## Choice of a crystal among crystals that contain mercury by formation energy

Of 11 crystals that contain mercury, one is sought whose formation energy comes to 0.26 eV/atom, within 0.05 eV/atom. Each candidate is calculated in turn with MACE-MPA-0 in MACE 0.3.16.

The mean nearest-neighbour distance of each candidate is known from earlier calculations and is listed below.

| candidate | structure | mean nearest-neighbour distance (Å) |
|---|---|---|
| Mg3HgTe4 | R3m | 2.818 |
| Na12CuAgHg2O8 | Amm2 | 2.202 |
| CaHfCu7Hg3 | Pm | 2.593 |
| HgS | P6_3mc | 2.602 |
| Zn2BeHg2O5 | C2/m | 1.926 |
| HgGeO3 | R-3c | 2.031 |
| Mn6Hg2CN | P4/mmm | 2.168 |
| HgSb3 | Cu3Au type | 3.363 |
| LuVHg | I4mm | 2.984 |
| HgSnH2O4 | Pmc2_1 | 1.456 |
| HgSn2 | fluorite | 3.074 |

Earlier results for crystals that contain mercury show that those with a larger mean nearest-neighbour distance mostly have a higher formation energy. This guides the choice among the candidates. Starting with Zn2BeHg2O5, the result is -1.06 eV/atom. This is too low, so the next candidate has a larger mean nearest-neighbour distance: HgSn2, at 3.074 Å. It gives 0.14 eV/atom. By a linear estimate, the target lies at a mean nearest-neighbour distance of about 3.189 Å. The next candidate is HgSb3, nearest at 3.363 Å, with a result of 0.25 eV/atom. The result lies within the tolerance, so this crystal is the one sought. The search took three runs.